The aim is the strain along [001] under uniaxial stress at which the density of Na2SrGeS4 (I-42m) comes to 2.990 g/cm³, within 0.005 g/cm³. The runs use PBEsol in GPAW 26.7.0. Only the settings -3, -1.5, 0, +1.5 and +3 % can be computed.

The first run, at 0 %, gives 2.940 g/cm³. It is known that stretching a crystal usually lowers its density. The value so far is too low, so the search continues with −1.5 %, which yields 2.964 g/cm³. Drawing a straight line through the last two points puts the target near −3.1 %. At −3 %, the nearest available setting, the value is 2.988 g/cm³. The target is reached at −3 % with 2.988 g/cm³, after three runs in total.